Searching among crystals that contain sulfur for a target band gap

Which of 10 crystals that contain sulfur has a band gap of 0.69 eV, within 0.05 eV? To find out, the band gap was calculated for one candidate after another with PBE in GPAW. The table below lists the formation energy of each candidate, taken from earlier calculations.

\begin{tabular}{lrr}
\hline
candidate & structure & formation energy (eV/atom) \\
\hline
Ca3SiS & Pm-3m & -0.817 \\
Zn3Se2S & P6\_3mc & -0.734 \\
KAuS5 & Ibam & -0.344 \\
GaCuTeS & I2\_12\_12\_1 & -0.387 \\
Cu2AuAsS4 & P-42m & -0.079 \\
GaCuTeS & Pm & -0.182 \\
CdHg2Te2S & P3m1 & -0.288 \\
Fe2TeS & P-6m2 & 0.024 \\
Zn3CdTe3S & Pm & -0.508 \\
Pt3SnPbTeS & R3m & -0.297 \\
\hline
\end{tabular}

For crystals that contain sulfur, earlier results suggest that a higher formation energy usually goes with a smaller band gap. This trend helped to decide which candidate to try next.

The first candidate is Zn3Se2S, and its band gap comes out as 1.32 eV. Since the result is too high, I moved to Zn3CdTe3S, whose formation energy is higher at -0.508 eV/atom, and this gives 0.71 eV. This is within the tolerance, so this crystal is the one that was being looked for.